Selecting among films that contain chromium by net spin moment per atom

The question is which of 10 films that contain chromium has a net spin moment per atom of 0.46 μB, within 0.02 μB. The net spin moment per atom is calculated with PBE in the unnamed code, one candidate at a time. The following table collects the mean nearest-neighbour distance of each candidate from earlier calculations.

```
candidate          crystal structure                     film  mean nearest-neighbour distance (Å)
NbCrP(001)                      Pnma                    3.7 Å                               2.4031
NaCr2S4(110)                    P2/m                    9.0 Å                               2.3775
Cr2Ni5Mo3Si5(110)                  –  10 Å, Cr at the surface                               2.3543
CrCoSi2(100)                    P2_1                   13.7 Å                               2.2918
Cr2Fe3Sb10(001)                    –   8 Å, Cr at the surface                               2.5711
ZrHfCrN3(110)                   I4mm                    4.5 Å                               2.1314
CrNiTeSe(11-20)                    –   8 Å, Se at the surface                               2.5130
Cr3Te4(001)                     C2/m                    6.1 Å                               2.5615
CrAgTe2(11-20)                   R3m                    8.2 Å                               2.6821
CrAs(010)                       Pnma                    5.4 Å                               2.4483
```

Within films that contain chromium, those with a larger mean nearest-neighbour distance have mostly shown a larger net spin moment per atom in earlier results, and the selection follows this rule.

1. The first candidate is CrAs(010), with a net spin moment per atom of 1.41 μB.
2. A value that is too high calls for a smaller mean nearest-neighbour distance, so ZrHfCrN3(110), whose mean nearest-neighbour distance is 2.1314 Å, is calculated next, giving 0.45 μB.

This crystal is the one sought, which ends the search after two runs.